## The minimum direct gap of crystals of space group R-3m that contain fluorine and selection of a candidate with the target value

Which of 12 crystals of space group R-3m that contain fluorine has a minimum direct gap of 3.47 eV, within 0.20 eV, was determined by calculating the minimum direct gap of the candidates one by one with PBEsol in GPAW 26.7.0. The candidates are listed below together with their known mean atomic mass.

```
candidate  mean atomic mass (u)
BaGeF6                     40.5
KClF2                      28.1
BaSnF4                     55.3
BaHgCl2F2                  74.5
LuSF                       75.3
SrSnF4                     47.1
BaZnF4                     46.5
CsNaF2                     48.5
CsYF4                      49.6
LuOF                       70.0
CaSnF4                     39.1
KYF4                       34.0
```

Candidates were selected with the help of earlier results for crystals of space group R-3m that contain fluorine, which show that a higher mean atomic mass mostly coincides with a smaller minimum direct gap.

Initially, CsYF4 was calculated, and its minimum direct gap was found to be 7.17 eV. A crystal with a higher mean atomic mass was required, since the result was too high. For LuSF, with 75.3 u, the calculation yielded 3.03 eV. A straight line through the last two results put the target at a mean atomic mass of about 72.6 u. Of the candidates left, BaHgCl2F2 came nearest, at 74.5 u, and gave 2.38 eV. Contrary to expectation, the value obtained for BaHgCl2F2 lies further from the target, showing that the mean atomic mass alone does not govern the outcome. The search was continued. A crystal with a lower mean atomic mass was required, since the result was too low. For LuOF, with 70.0 u, the calculation yielded 3.49 eV. This crystal is therefore the one that was sought, and the search was ended.